Screening crystals of space group Cm by formation energy

This search uses PBEsol in VASP 6.6.1 to calculate the formation energy of 11 crystals of space group Cm, one at a time, until one comes to -1.32 eV/atom within 0.07 eV/atom.

For every candidate, earlier calculations provide the volume per atom, listed below.

| candidate | volume per atom (Å³) |
|---|---|
| Al3Ga3InP7 | 20.9 |
| V4AlPd2Bi | 15.0 |
| ZrTi3Si8 | 14.6 |
| Bi3SbTe3Se3 | 30.3 |
| Ga3BiSbP | 26.3 |
| AlGaIn4Sb4As2 | 30.4 |
| MgZn2Si2GeP6 | 20.0 |
| ScAl3N4 | 11.3 |
| Si3GeSnPb3 | 29.1 |
| AlBSb2 | 19.2 |
| Al5Ni2Cu2Ir | 13.6 |

In earlier results for crystals of space group Cm, a higher formation energy mostly came with a larger volume per atom, so the volume per atom serves as a guide. We start with Si3GeSnPb3. Its formation energy comes out at 0.33 eV/atom. Too high, so the next pick has a smaller volume per atom. That is ScAl3N4, at 11.3 Å³, and it comes out at -1.51 eV/atom. A straight line through the last two results puts the target at a volume per atom of about 13.1 Å³. Of the crystals left, Al5Ni2Cu2Ir comes nearest, at 13.6 Å³, and gives -0.50 eV/atom. The search ends without a match. Based on the results so far and the rule guiding the search, the wanted crystal should have a volume per atom between 11.3 Å³ and 13.6 Å³, but none of the untried candidates falls in that range. The closest result was ScAl3N4's, at -1.51 eV/atom. This took three runs in total.